The question is which of 10 crystals of space group Cm has a transverse speed of sound of 1.79 km/s, within 0.08 km/s. We calculate the transverse speed of sound one candidate at a time with HSE06 in the unnamed plane-wave code.

From earlier calculations, the candidates have the following values of mean nearest-neighbour distance:

```
candidate     mean nearest-neighbour distance (Å)
Zr4Si3Ge5                                  2.6323
ZnGaCuS3                                   2.2861
Al2B4Sb2AsP3                               2.1218
GaCdCuS3                                   2.3236
Zn3Be3TeSe5                                2.3185
Al2B4Sb2As3P                               2.1688
Mg2Cd2TeS3                                 2.5225
BaSr3CaO5                                  2.4757
AlB2SbAsP                                  2.1438
Mg2Cd2Te3S                                 2.6566
```

Earlier results for crystals of space group Cm show that a larger mean nearest-neighbour distance mostly goes with a lower transverse speed of sound. We use that to guide the choice. Starting with Mg2Cd2TeS3, we get a transverse speed of sound of 2.15 km/s. The result is above target, so a larger mean nearest-neighbour distance is called for. Zr4Si3Ge5 has 2.6323 Å and comes out at 3.80 km/s. The result for Zr4Si3Ge5 moved away from the target, against the rule of thumb, so mean nearest-neighbour distance is clearly not the whole story. We carry on. Since the value is too high, we try Mg2Cd2Te3S, which has a larger mean nearest-neighbour distance of 2.6566 Å. Result: 1.84 km/s. This crystal fits the requirement, which wraps up the search after three runs.